### Locating a desired band gap among crystals that contain potassium

Among 12 crystals that contain potassium, one with a band gap of 1.489 eV, within 0.050 eV, was searched for by calculating candidates one by one with optB88-vdW in VASP 6.6.1. Each structure had been relaxed with PBEsol before the present calculations. For every candidate, the mean atomic mass is available beforehand, as listed below.

```
candidate   structure  mean atomic mass (u)
K2Ge2I3Br3         Cm                 84.39
KTlPb2I6       P4/mmm                141.93
CsKPb2I6       P4/mmm                134.78
KSrHfBiO6       F-43m                 61.02
KNaSeO4         P-3m1                 29.29
RbKPb2I6       P4/mmm                130.04
CsK3Se5S           P1                 67.71
K2Sr3La2O7       Immm                 52.20
K2TaNbO6           Pm                 44.80
KInPI             R3m                 77.95
K2Na2I2O       I4/mmm                 56.28
CsK3SeS5           Cm                 48.95
```

Among crystals that contain potassium, a higher mean atomic mass has mostly gone with a smaller band gap in earlier results. The search was guided by this relation.

We began with KInPI, whose band gap comes out as 1.120 eV. Being too low, the value calls for a lower mean atomic mass. For KSrHfBiO6, with 61.02 u, the result is 1.527 eV. Accordingly, this is the crystal being sought, found after two runs.